**Identification of a crystal with a given elastic constant C12 among crystals of three elements**

The search concerned 11 crystals of three elements. An elastic constant C12 of 105.2 GPa, with a tolerance of 4.0 GPa, was to be found, and the candidates were calculated one at a time at the SevenNet-l3i5 level with SevenNet. The mean nearest-neighbour distance of each candidate is known from earlier calculations and is listed below.

| candidate | structure | mean nearest-neighbour distance (Å) |
|---|---|---|
| Mn2GeO4 | spinel | 1.93 |
| GaInBi2 | P4_2/nmc | 3.07 |
| Hf2Ti6C5 | R-3m | 2.14 |
| CdPbTe2 | R3m | 2.94 |
| ThNiSn | half-Heusler | 2.85 |
| CeIr3B | Pm-3m | 2.32 |
| GaCu2Bi | P-6m2 | 2.55 |
| AlGaS3 | R-3 | 2.40 |
| NbSi7C8 | R3m | 1.91 |
| CaZn3O4 | P-43m | 2.05 |
| ThMn2Ge2 | I4/mmm | 2.58 |

In earlier results for crystals of three elements, candidates with a larger mean nearest-neighbour distance mostly showed a lower elastic constant C12. The search is directed accordingly.

Mn2GeO4 was calculated first, yielding an elastic constant C12 of 132.6 GPa.

A result above the target was obtained, so Hf2Ti6C5 was selected, having a larger mean nearest-neighbour distance of 2.14 Å. The calculation gave 106.2 GPa.

This crystal is therefore the one that was sought, and the search is ended.